The aim of this search is to find which of 11 crystals of 5 elements has a band gap of 1.453 eV, within 0.090 eV. The band gap is calculated for one candidate at a time with r2SCAN+D4 in VASP. The structures used here were relaxed beforehand with r2SCAN.

For all candidates the mean atomic mass is available in advance. The values are as follows.

```
candidate      structure  mean atomic mass (u)
La2B4BrClO8           P1                  35.3
ZnCd2Hg3Te3S3         Cm                 114.2
AlGa2In5Sb5P3         Pm                  90.1
Mg5Cd6HgTe6S6       P31m                  81.4
AlIn4BBi4P2         C222                 116.2
MgCu2SiSe3S           Cm                  56.1
ZnCd3HgTe4Se        C222                 119.3
MgAu2SiSe3S           Cm                  89.4
MgCd6Hg5Te6S6       P31m                 110.8
Zn2CdHg3Te3S3         Cm                 110.3
MgZnIn2Si2N6          P1                  38.3
```

Among crystals of 5 elements, earlier results indicate that a higher mean atomic mass mostly goes with a smaller band gap. The selection of candidates is guided accordingly.

The search started from ZnCd3HgTe4Se, for which the calculated band gap is 0.742 eV.

The last result is too low, so a crystal with a lower mean atomic mass was taken next: Zn2CdHg3Te3S3, with a mean atomic mass of 110.3 u. It gave 0.000 eV.

The outcome for Zn2CdHg3Te3S3 departs from the rule of thumb, as it moved away from the target. This shows that mean atomic mass alone does not decide the matter. The search goes on. Since the value falls short of the target, the next candidate was chosen with a lower mean atomic mass. This is Mg5Cd6HgTe6S6, at 81.4 u, and the result was 0.875 eV.

Joining the last two results by a straight line gives a mean atomic mass of about 62.3 u for the target. Among those left, MgCu2SiSe3S (56.1 u) is nearest, and its result was 1.465 eV.

This crystal meets the requirement, and the search is accordingly closed.